Task: among 8 films that contain rhenium, find one with a density of states near the Fermi level of 0.9 states/eV per atom, within 0.1 states/eV per atom. The density of states near the Fermi level is calculated one candidate at a time with r2SCAN in VASP. Known from earlier calculations, the mean nearest-neighbour distance values of the candidates are as follows.

\begin{tabular}{lrrr}
\hline
candidate & crystal structure & film & mean nearest-neighbour distance (Å) \\
\hline
ReTe2(001) & Pa-3 & 13.1 Å & 2.640 \\
ReMoTe2S2(110) & Imm2 & 5.0 Å & 2.474 \\
AlRe2B2(110) & Cmmm & 8.8 Å & 2.091 \\
ReW2(001) & Fmmm & 13.3 Å & 2.668 \\
MgReN2(11-20) & P6\_3/mmc & 5.8 Å & 2.011 \\
HfReSi(10-10) & P-62m & 12.0 Å & 2.558 \\
ReW3(010) & Immm & 4.4 Å & 2.571 \\
RuRe3(100) & Imm2 & 6.8 Å & 2.570 \\
\hline
\end{tabular}

Among films that contain rhenium, those with a larger mean nearest-neighbour distance mostly have a higher density of states near the Fermi level, according to earlier results. The choice follows that.

1. To begin, ReMoTe2S2(110) was calculated. It gives 0.4 states/eV per atom.
2. Below target, so ReW2(001) is chosen for its larger mean nearest-neighbour distance of 2.668 Å. It yields 0.9 states/eV per atom.

This is the crystal that was looked for.